# Selecting among crystals that contain vanadium by maximum zone-centre phonon frequency without LO shift

The search asks which of 14 crystals that contain vanadium has a maximum zone-centre phonon frequency without LO shift of 294.4 cm⁻¹, within 20.0 cm⁻¹. The maximum zone-centre phonon frequency without LO shift is calculated with LDA in the unnamed code, one candidate at a time.

Earlier calculations give the mean nearest-neighbour distance of each candidate, and these values are listed in the following table.

```
candidate         mean nearest-neighbour distance (Å)
V4Co7Ge6 (Im-3m)                                2.380
V4FeCuO12 (P-1)                                 1.720
Ba3VO5 (I4/mcm)                                 2.168
VO (rock salt)                                  2.042
ZrTi2VSi4 (Pmmm)                                2.550
VSi (rock salt)                                 2.395
Ti4VCrC4 (C2/m)                                 2.039
VTe2 (CdI2 type)                                2.640
VB (rock salt)                                  2.104
Ta2VN3 (R32)                                    2.140
TaVC2 (P6_3mc)                                  1.973
La2TiVO6 (Fm-3m)                                2.073
VC (rock salt)                                  2.044
ZrVSiN (R3m)                                    2.196
```

Since earlier results for crystals that contain vanadium show that those with a larger mean nearest-neighbour distance mostly have a lower maximum zone-centre phonon frequency without LO shift, the mean nearest-neighbour distance served as a guide in choosing the next candidate.

A first calculation, for VC, returns 584.8 cm⁻¹. Since the value lies above the target, the search moves to a larger mean nearest-neighbour distance and takes VSi (2.395 Å), which yields 423.5 cm⁻¹. To bring the value down, the search turns to ZrTi2VSi4, which has a larger mean nearest-neighbour distance of 2.550 Å. Its result is 415.9 cm⁻¹. Being above the target, this calls for a larger mean nearest-neighbour distance. The next candidate is therefore VTe2, whose mean nearest-neighbour distance of 2.640 Å leads to 303.7 cm⁻¹. This crystal is therefore the one the search was looking for, found after four runs.